The question here is which of 17 crystals that contain zinc has a band gap of 4.17 eV, within 0.10 eV. The band gap is calculated one candidate at a time with GLLB-SC in GPAW 26.7.0. The crystal structures used here had been relaxed beforehand with PBE.

The following table lists the candidates together with their known mean atomic mass.

| candidate | structure | mean atomic mass (u) |
|---|---|---|
| ZnAl2O4 | spinel | 26 |
| MgZn2CdO4 | Pm | 41 |
| ZnBeSe2 | I-42d | 58 |
| ZnCdTe2 | R3m | 108 |
| Ba2ZnS3 | Pnma | 73 |
| Zn2TeS | P3m1 | 73 |
| ZnSe | wurtzite | 72 |
| CaZnCd2O4 | Pm | 49 |
| MgZnO2 | P4/mmm | 30 |
| Zn2Cd2SeS3 | P3m1 | 66 |
| MgZn3O4 | Amm2 | 36 |
| Zn3Cd3Te4Se2 | P3m1 | 100 |
| Zn2SeS | F-43m | 60 |
| MgZn3O4 | I-42m | 36 |
| ZnSb | Pbca | 94 |
| ZnBeO2 | P3m1 | 27 |
| HfZn4Si2GeN8 | P1 | 43 |

In earlier results for crystals that contain zinc, crystals with a higher mean atomic mass were mostly found to have a smaller band gap. This is taken into account when selecting the next candidate. The first candidate is MgZnO2, and its band gap comes out as 3.06 eV. Since the value is too low, the next candidate is ZnAl2O4, with a lower mean atomic mass of 26 u. Its result is 6.46 eV. This is too high, so a crystal with a higher mean atomic mass is next: ZnBeO2, whose mean atomic mass is 27 u. It gives 4.16 eV. Since this is within the tolerance of the target, no further crystals need to be examined.